## Search over biaxial strain in the (110) plane for a chosen strain normal to the plane of Mg2CdHg2Te5 (I-4m2)

This search looks for the biaxial strain in the (110) plane at which the strain normal to the plane of Mg2CdHg2Te5 (I-4m2) equals −2.11 % within 0.40 %. Each run is an LDA calculation in VASP 6.6.1. In this workflow I am limited to the settings -3, -1.5, +1.5 and +3 %.

At −1.5 %, the first calculation yields 2.02 %.

So far the result has been too high. A crystal that is stretched in a plane usually gets thinner across it, which is why I chose +3 % for the next run. The result was −4.25 %.

A linear estimate from the last two runs puts the target near +1.5 %, so I run at +1.5 %, the closest setting available. It gives −2.08 %.

The search is complete after three runs, as the result falls within the tolerance.

For reference, here are all the runs from this workflow in the order in which they were carried out.

```json
[
  {"strain (%)": -1.5, "normal strain (%)": 2.02},
  {"strain (%)": 3, "normal strain (%)": -4.25},
  {"strain (%)": 1.5, "normal strain (%)": -2.08}
]
```